## Finding a wanted work function among films that contain silicon

Using LDA in CP2K, the work function is calculated for candidates from a set of 13 films that contain silicon, one after another, until one reaches 5.05 eV within 0.07 eV. From earlier calculations, the mean nearest-neighbour distance is known for every candidate. The values are shown below.

```
candidate        crystal structure                    film  mean nearest-neighbour distance (Å)
La2Co2SiSn(100)                  –  8 Å, Sn at the surface                                2.472
ZrTiSi3Ge(100)                  C2                   4.3 Å                                2.473
CoSi2(110)                fluorite                   5.6 Å                                2.262
NiSi2(111)                fluorite                   6.3 Å                                2.285
CoNiSi4(11-20)                R-3m                   7.6 Å                                2.279
NiSi(110)                     Pmmn                  11.0 Å                                2.281
Zr3Si2(100)                 P4/mbm                   3.6 Å                                2.622
TiSi(010)                     Cmmm                  12.3 Å                                2.599
ZrCo2Si2(100)               I4/mmm                   3.7 Å                                2.286
ZrNiSi2(100)                Pmn2_1                   7.7 Å                                2.381
TiNiSi(110)           half-Heusler                   5.9 Å                                2.293
AlMoSi(001)                      –  8 Å, Al at the surface                                2.560
La2GaCo2Si(100)                  –  8 Å, Ga at the surface                                2.438
```

Earlier results for films that contain silicon indicate that the mean nearest-neighbour distance and the work function mostly move in opposite directions. Candidates with a larger mean nearest-neighbour distance are therefore expected to have a smaller work function.

The calculation for La2Co2SiSn(100), the first candidate, gives 3.49 eV. Because the last result is too low, the search moves to a crystal with a smaller mean nearest-neighbour distance, namely CoSi2(110) (2.262 Å). The result is 5.10 eV. That result is within the tolerance, so this is the crystal that was sought.